Calculations with SCAN in VASP are used to find the strain along [0001] under uniaxial stress that brings the minimum direct gap of CdTe (wurtzite) to 1.049 eV, within 0.004 eV. Calculations are available only at the following settings: -1, -0.5, 0, +0.5 and +1 %.

Starting at 0 %, the value comes out as 1.010 eV. A second run is needed to find the direction, since the value is too low. At −1 % it gives 1.049 eV. The result meets the target of 1.049 eV within the tolerance, so no further run is needed. The search took two runs.